**Finding a chosen band gap among crystals of space group P-31m**

Among 10 crystals of space group P-31m, one is wanted with a band gap of 2.235 eV, give or take 0.090 eV. The band gap comes from PBE calculations in GPAW 26.7.0, run for one candidate at a time. The structures used here come from an earlier relaxation with PBEsol. Below is the mean atomic mass of each candidate, known beforehand.

| candidate | mean atomic mass (u) |
|---|---|
| ScGa2In3Cu6O12 | 45.92 |
| AuPdSn2 | 135.20 |
| CuAuSn2 | 124.48 |
| Nb2N | 66.61 |
| PdAs2O6 | 39.14 |
| BaSb2O6 | 52.98 |
| PbAs2O6 | 50.34 |
| Ta2N | 125.30 |
| Sc2GaIn3Cu6O12 | 44.89 |
| Li2MnF6 | 20.31 |

As a guide, earlier results show that crystals of space group P-31m with a higher mean atomic mass mostly have a smaller band gap.

First up is Sc2GaIn3Cu6O12, with a result of 0.741 eV.

To bring the value up, a crystal with a lower mean atomic mass is needed. Li2MnF6, with a mean atomic mass of 20.31 u, gives 2.270 eV.

That matches 2.235 eV within the tolerance, so this crystal is the one sought, found after two runs.